We search 12 crystals of space group I4/mmm for a maximum zone-centre phonon frequency without LO shift of 363.0 cm⁻¹ within 20.0 cm⁻¹, calculating each candidate separately with PET-OMat-S in UPET 0.3.1. From earlier calculations, the mean nearest-neighbour distance of every candidate is known:

| candidate | mean nearest-neighbour distance (Å) |
|---|---|
| Hf2Au | 2.9766 |
| Ag3AuCl4 | 2.7369 |
| Ti2NbCN2 | 2.1313 |
| Na2HgO2 | 2.1496 |
| Al3Cu | 2.7726 |
| ZrHf3N4 | 2.2603 |
| Zr2TaN3 | 2.2410 |
| ThMn2Si2 | 2.5319 |
| YRu2P2 | 2.5021 |
| Mn8Cr | 2.4246 |
| Nb2VCN2 | 2.1138 |
| YAl8Ni4 | 2.5755 |

Among crystals of space group I4/mmm, a larger mean nearest-neighbour distance mostly goes with a lower maximum zone-centre phonon frequency without LO shift, according to earlier results. The search uses this to pick candidates. The search begins with Na2HgO2, which gives 611.5 cm⁻¹. The result exceeds the target. We pick ThMn2Si2, with a larger mean nearest-neighbour distance of 2.5319 Å, and obtain 373.8 cm⁻¹. This is the crystal the search looks for, so the search stops.